This search goes through 10 crystals that contain yttrium looking for a band gap of 3.74 eV (tolerance 0.10 eV). Each candidate is calculated on its own, using PBE in CP2K 2026.2. The structures used here were relaxed with PBEsol first.

The mean atomic mass of each candidate is already known:

```
candidate   structure  mean atomic mass (u)
YCu         CsCl type                  76.2
YInN2          P4/mmm                  57.9
YScO3            P3m1                  36.4
YAl7N8         P4/mmm                  24.4
Y2AlP3          P-6m2                  49.6
Y2SeO2         I4/mmm                  57.8
YNi4B          P6/mmm                  55.7
YSc2InN4         P2/m                  43.7
YNbO4            P2_1                  41.0
Y5ScTa2O14       C2/m                  48.9
```

The choice is guided by earlier results for crystals that contain yttrium, where a higher mean atomic mass mostly came with a smaller band gap.

Starting with YNbO4: 2.60 eV.

That falls short. Trying a lower mean atomic mass with YScO3 (36.4 u) gives 3.69 eV.

This one fits 3.74 eV within the tolerance, so the search ends here after two runs.